The band gap of 10 crystals that contain bismuth is calculated one by one with r2SCAN in GPAW until one comes to 1.782 eV within 0.080 eV. All crystal structures are those relaxed with PBE before the present runs. For every candidate the mean atomic mass is available beforehand:

| candidate | structure | mean atomic mass (u) |
|---|---|---|
| Cs2NaBiF6 | Fm-3m | 61.18 |
| Ga3InBi3P | R3m | 122.74 |
| Rb3Bi | P6_3/mmc | 116.35 |
| Cd2BiAsTe6 | P31m | 127.43 |
| Bi2SeO2 | I4/mmm | 105.79 |
| LiInBiCl | P-6m2 | 91.55 |
| YSc2BiO6 | P-3m1 | 48.38 |
| InBiO3 | R32 | 74.36 |
| NbSi2BiO8 | I-4m2 | 40.50 |
| NiAuBi2 | P-3m1 | 168.41 |

Among crystals that contain bismuth, a higher mean atomic mass has mostly gone with a smaller band gap in earlier results. The choice of the next candidate relies on this, within crystals that contain bismuth only.

LiInBiCl comes first and gives 0.000 eV. Below target, so a lower mean atomic mass is needed. YSc2BiO6, at 48.38 u, gives 1.732 eV. This crystal is the one that was looked for. No further candidates are checked.